Screening crystals that contain nitrogen for a target volume per atom

This search goes through 12 crystals that contain nitrogen one at a time, calculating the volume per atom with PET-MAD-S 1.6+D3(BJ) in UPET 0.3.1, until one reaches 9.21 Å³ within 0.20 Å³.

The mean atomic mass is available for all the candidates, as follows.

```
candidate,structure,mean atomic mass (u)
HfSi2N4,P2_1/m,41.5
ScAl3N4,P-43m,22.7
YGaN2,P3m1,46.7
Mg2SiSnN4,I-4,31.4
BiSbN2F2,C2/c,66.1
GaN,wurtzite,41.9
YSc2GaN4,R3m,38.1
GaH4NF4,I4/mcm,16.4
YAlGaN3,Cm,37.9
InB2N3,P3m1,29.7
GaAl3N4,P6_3mc,25.8
ScGa2InN4,R3m,44.4
```

Earlier results for crystals that contain nitrogen show that those with a higher mean atomic mass mostly have a larger volume per atom, which guides the choice here.

The calculation for Mg2SiSnN4, the first candidate, gives 12.07 Å³.

Too high. Moving to a lower mean atomic mass, we try GaH4NF4 (16.4 u), which gives 8.64 Å³.

On a straight line through the last two results, the target would lie at a mean atomic mass of roughly 18.9 u. Among the remaining candidates ScAl3N4 comes closest, with 22.7 u. It gives 11.29 Å³.

Left the search there after three runs. On present results and the search rule, the wanted mean atomic mass lies between 16.4 u and 22.7 u, but no candidate left untried comes within those bounds. The nearest miss was GaH4NF4 at 8.64 Å³.